Which of 16 crystals that contain antimony has an estimated Vickers hardness of 5.36 GPa, within 0.20 GPa? This was determined by calculating the estimated Vickers hardness of one candidate at a time in UPET 0.3.1 with PET-OMAD-S. Values of bulk modulus known from earlier calculations are listed below for each candidate:

| candidate | bulk modulus (GPa) |
|---|---|
| Al2SbAs (P-4m2) | 57.77 |
| Ga4SbAsP2 (Cm) | 65.72 |
| Ga3In3SbAs2P3 (Cm) | 59.05 |
| Ga5SbAs4 (Imm2) | 59.91 |
| Al3Ga2Sb4As (Cm) | 52.15 |
| GaBSbAs (R3m) | 79.09 |
| Al2In2SbP3 (Amm2) | 64.19 |
| Al2Ga2In4Sb3As5 (Cm) | 52.47 |
| Al2B4Sb2AsP3 (Cm) | 101.47 |
| Al2In6Sb7As (Cm) | 44.55 |
| AlIn4Sb5 (R3m) | 42.14 |
| In4Sb2AsP (Cm) | 48.46 |
| Al4SbAsP2 (P-42m) | 69.40 |
| AlGa2InSb3As (Cm) | 48.10 |
| Al2GaInSb3As (Pm) | 49.76 |
| AlIn5Sb4As2 (Cm) | 45.48 |

Since earlier results for crystals that contain antimony show that a higher estimated Vickers hardness is mostly found together with a higher bulk modulus, the candidates were chosen accordingly.

A first calculation for AlIn4Sb5 yields 3.26 GPa.

Too low a value is obtained, so the search moves to a higher bulk modulus. Ga5SbAs4, at 59.91 GPa, gives 5.47 GPa.

The search therefore stops here, since this is the crystal that was sought.